In this example we search 9 crystals of space group P-43m for a linear thermal expansion coefficient at 300 K of 11.66 ×10⁻⁶/K, allowing 0.20 ×10⁻⁶/K, and we calculate the linear thermal expansion coefficient at 300 K of one candidate at a time with PET-OMAD-S in UPET 0.3.1.

The table below gives the bulk modulus of every candidate, taken from earlier calculations.

```
candidate	bulk modulus (GPa)
MgZn3S4	70.3
Hf4Ni4Ge3Sn	140.1
Cd4SeS3	57.9
AlB3N4	303.6
GaB3N4	307.4
NbCu3S4	43.2
SiSn3C4	147.6
InB3N4	269.6
Zn3BeTe4	51.8
```

Earlier results for crystals of space group P-43m show that those with a higher bulk modulus mostly have a smaller linear thermal expansion coefficient at 300 K, and this guides our choice among the candidates. Our first choice is Hf4Ni4Ge3Sn, for which we obtain 8.03 ×10⁻⁶/K. As the last result is too low, we pick Zn3BeTe4, whose bulk modulus of 51.8 GPa is lower, and find 6.63 ×10⁻⁶/K. Against the rule of thumb, the result for Zn3BeTe4 moved away from the target, so the bulk modulus alone does not settle the matter. We proceed with the next step. Since the value is too low, the search turns to a lower bulk modulus, choosing NbCu3S4 (43.2 GPa). It gives 11.73 ×10⁻⁶/K. With this result inside the tolerance, we have found the crystal we were looking for.